The aim is to find the strain along [100] under uniaxial stress at which the Fermi velocity of TiCu (P4/mmm) reaches 3.873 ×10⁵ m/s, within 0.009 ×10⁵ m/s. This is determined by calculations with PBEsol in CP2K 2026.2. The admissible settings for a run are limited to 0, +1.2, +2.4 and +3.6 %.

The first run, at 0 %, gives 3.845 ×10⁵ m/s. The value from the first run was too low, and that run already used an extreme setting. So the search can only go one way. +2.4 % comes next and gives 3.943 ×10⁵ m/s. Drawing a straight line through the two latest results gives about +0.7 % for the target. The run is made at +1.2 %, the nearest available setting, and yields 3.876 ×10⁵ m/s. As this is within the tolerance of the target value, no further runs were made. The search required three runs.